Finding the strain along [001] under uniaxial stress that gives WSiGe (Cm) a target density

We determine the strain along [001] under uniaxial stress at which WSiGe (Cm) has a density of 11.054 g/cm³. The tolerance is 0.010 g/cm³. Calculations use PBEsol as implemented in VASP 6.6.1. Calculations are available only at -1.6, -0.8, 0, +0.8 and +1.6 %.

Our first run uses 0 % and returns 11.135 g/cm³. The result to date is too high. The next step follows from the fact that stretching a crystal usually lowers its density. Setting +1.6 % gives 11.024 g/cm³.

The last two runs define a straight line. This line meets the target at about +1.17 %. We use +0.8 %, the nearest available setting, and obtain 11.079 g/cm³. Settings +0.8 % and +1.6 % are adjacent, and their results enclose the target of 11.054 g/cm³. Neither is within the tolerance. The search therefore ends without a match. The nearest result is 11.079 g/cm³, obtained with +0.8 %. Interpolation suggests about +1.16 %.